I have 10 crystals of space group P2 to choose from and want one with a lattice parameter a of 5.77 Å, within 0.06 Å. The lattice parameter a is calculated with SevenNet-l3i5+D3(BJ) in SevenNet, candidate by candidate.

The following list shows the mean atomic mass of all candidates, which is available before the search begins.

```
candidate   mean atomic mass (u)
VSbBr8                        81
HfTiI8                       124
ScTaCl8                       51
LaScTa2O8                     56
SnSiO4                        35
TiSiO4                        23
ZrHfBr4Cl4                    73
ScNbCl8                       42
ZrHfI4Cl4                     92
LuScTaNbO8                    52
```

Within crystals of space group P2, the earlier data show that a higher mean atomic mass usually means a larger lattice parameter a. This guides which crystal I look at next.

My first calculation is for ScTaCl8, and it gives 6.16 Å. The result lies above the target. Next I take SnSiO4, with a lower mean atomic mass of 35 u, and obtain 5.79 Å. This crystal meets the requirement, so no further candidates need to be checked.